Share of Ga replaced by Al needed for a chosen lattice parameter c in Ga5InN6 (Pm)

Which share of Ga replaced by Al brings the lattice parameter c of Ga5InN6 (Pm) to 7.876 Å within 0.010 Å? Runs with TPSS in VASP answer this. Calculations exist for 0, 40, 60, 80 and 100 % and for no other settings.

Starting at 0 % yields 8.005 Å.

After a first run at the end of the range that came out too high, only one direction is left. 60 % gives 7.874 Å.

That matches 7.876 Å within the tolerance, and the search is done.